## A target effective hole mass among crystals of two elements

There are 13 crystals of two elements to choose from, and the target is an effective hole mass of 0.944 mₑ, within 0.070 mₑ. Each candidate gets its own PBEsol calculation in the unnamed code. For every candidate, the band gap is known from previous calculations:

| candidate | band gap (eV) |
|---|---|
| ZnS (P6_3mc) | 2.121 |
| GeC (P6_3mc) | 2.046 |
| BeTe (zinc blende) | 1.836 |
| HfO2 (Pca2_1) | 4.339 |
| SiGe (zinc blende) | 0.462 |
| CdSe (wurtzite) | 0.539 |
| ZnO (P6_3mc) | 0.617 |
| CdS (zinc blende) | 1.012 |
| PbCl2 (Pnma) | 3.716 |
| HfS2 (P4_2/nmc) | 0.495 |
| Cu2O (Pn-3m) | 0.560 |
| CaF2 (fluorite) | 7.247 |
| SnO2 (rutile) | 0.919 |

A useful pattern holds for crystals of two elements in earlier results: a larger band gap mostly comes with a larger effective hole mass.

The first candidate is CaF2, and its effective hole mass comes out as 2.037 mₑ. Since the value is above the target, HfO2 follows, its band gap of 4.339 eV being smaller. It returns 2.032 mₑ. Too high, then. Next is SnO2, whose band gap of 0.919 eV is smaller, and it yields 1.435 mₑ. Above the target, then. Next in line is SiGe, chosen for its smaller band gap of 0.462 eV, and it gives 0.146 mₑ. A straight line through the last two results puts the target at a band gap of about 0.745 eV. Of the candidates left, ZnO comes nearest (0.617 eV), and it gives 0.360 mₑ. In the end, no crystal turned up. Between 0.617 eV and 0.919 eV is where the band gap of the sought crystal ought to fall, according to both the rule behind the search and the values obtained so far, but every candidate not yet tried lies outside that band. The best near miss was SnO2, at 1.435 mₑ.